This search looks for the strain along [100] under uniaxial stress that gives TiTaPb2O6 (P4/mmm) a density of 9.678 g/cm³, with a tolerance of 0.005 g/cm³. All runs use PBEsol in Quantum ESPRESSO 7.5. Runs are available only at -1, -0.5, 0, +0.5 and +1 %.

Starting at -0.5 % gives a value of 9.700 g/cm³. So far the value was too high. The next setting, 0 %, lies on the side indicated by the fact that stretching a crystal usually lowers its density. Its result was 9.676 g/cm³. This is within the tolerance. The search ends after two runs.